## Search over thickness of a film with (110) faces for a specified density of states near the Fermi level of Al2CoIr (Heusler)

The aim is to find the thickness of a film with (110) faces that brings the density of states near the Fermi level of Al2CoIr (Heusler) to 0.609 states/eV per atom, within a tolerance of 0.040 states/eV per atom. The calculations are carried out with RPBE in VASP. The crystal structures were relaxed beforehand with PBEsol. Only the settings 4.1, 8.3, 12.4 and 16.5 Å were available for the calculations.

A first calculation was made at 12.4 Å. It gave 0.410 states/eV per atom.

The value falls short of the target, and one run alone does not indicate the direction. A second run at 8.3 Å gave 0.608 states/eV per atom. This meets the target of 0.609 states/eV per atom: at 8.3 Å, the result is 0.608 states/eV per atom. The search took two runs.